The bulk modulus as a criterion for choosing among crystals that contain aluminium

We seek, among 12 crystals that contain aluminium, a crystal whose bulk modulus is 57.1 GPa, to within 3.0 GPa. Candidates are calculated one after another with WC in SIESTA.

Previous calculations supply the formation energy for all candidates. They are listed below.

| candidate | formation energy (eV/atom) |
|---|---|
| NbAlO4 (P2/c) | -2.9189 |
| Al2Pt (antifluorite) | -0.8853 |
| Al2NiAg (R-3m) | -0.2439 |
| AlGaAg2Te4 (I-4) | -0.2003 |
| AlInSbP (P-4m2) | -0.1815 |
| Al2S3 (R-3c) | -1.1914 |
| AlIn2SbAs2 (Imm2) | -0.2235 |
| MgAl3 (Cmmm) | 0.0116 |
| ZnAlPSe (R3m) | -0.5904 |
| GaAlSb2 (P3m1) | -0.1218 |
| AlIn3P4 (P-43m) | -0.2925 |
| AlFeBi2O6 (R3) | -1.8257 |

Among crystals that contain aluminium, a higher formation energy has in earlier results mostly gone together with a lower bulk modulus. The search draws on this tendency.

A first calculation for Al2S3 gives a bulk modulus of 101.4 GPa. The next candidate, AlIn3P4, has a higher formation energy of -0.2925 eV/atom, since the last result was too high. It gives 70.5 GPa. Too high a result points to a crystal with a higher formation energy. The choice is GaAlSb2, with -0.1218 eV/atom. It yields 52.8 GPa. The value lies below the target. A lower formation energy is called for, and AlGaAg2Te4, at -0.2003 eV/atom, gives 52.4 GPa. Contrary to the rule of thumb, AlGaAg2Te4 takes the result further from the target. Other factors besides the formation energy must play a part. We go on. The next candidate, Al2NiAg, has a lower formation energy of -0.2439 eV/atom, since the last result was too low. It gives 128.6 GPa. This is too high, so a crystal with a higher formation energy comes next. It is AlIn2SbAs2, with a formation energy of -0.2235 eV/atom, and it gives 55.0 GPa. This lies within the tolerance. This crystal is the one that was sought.